For HfO2 (Pbca), the share of Hf replaced by Zr is varied until the band gap reaches 6.297 eV, within 0.009 eV. Each value comes from PBE0@PBE in GPAW. Before these calculations, all structures had been relaxed with PBEsol. The calculations can be run at 0, 25, 50, 87.5 and 100 % and at no other settings.

We start at 50 % and obtain 6.364 eV.

That is too high, and one run does not show which way to go, so a second run is made at 0 %. It gives 6.585 eV.

Wrong direction. A run at 87.5 %, on the opposite side, yields 6.292 eV.

With this result inside the tolerance, the search is complete.

An interpolation between the runs puts the exact value of 6.297 eV at about 84.9 %.